**Screening crystals of three elements by minimum direct gap**

The task is to find which of 10 crystals of three elements has a minimum direct gap of 1.6 eV, to within 0.1 eV. We work through the candidates one by one. The calculations use LDA in Quantum ESPRESSO. The crystal structures were relaxed with r2SCAN+rVV10 before these calculations. Below is the known mean atomic mass for each candidate.

| candidate | structure | mean atomic mass (u) |
|---|---|---|
| CdPbO2 | P4/nmm | 87.9 |
| Ge3PbSe4 | Pm | 92.6 |
| SiPb5O8 | P-1 | 85.1 |
| W3Te5S | Cm | 135.7 |
| TiGeO3 | R-3 | 33.7 |
| ZnSn3O4 | Amm2 | 60.7 |
| GeSb2Se4 | R3m | 90.3 |
| ZnSnSe2 | P-6m2 | 85.5 |
| Sn2OF2 | C2/m | 58.3 |
| W2MoS6 | P3m1 | 72.9 |

Among crystals of three elements, a higher mean atomic mass mostly goes with a smaller minimum direct gap. This is known from earlier results. It guided my choice.

First we calculate Ge3PbSe4. It gives 0.8 eV. Since the result is too low, we look for a lower mean atomic mass. Sn2OF2 has 58.3 u. Its result is 2.4 eV. From the last two results, a straight line suggests a mean atomic mass near 75.4 u. We take W2MoS6, whose mean atomic mass is 72.9 u. The result is 1.5 eV. This result is within the tolerance, so the search is over. This is the crystal we wanted.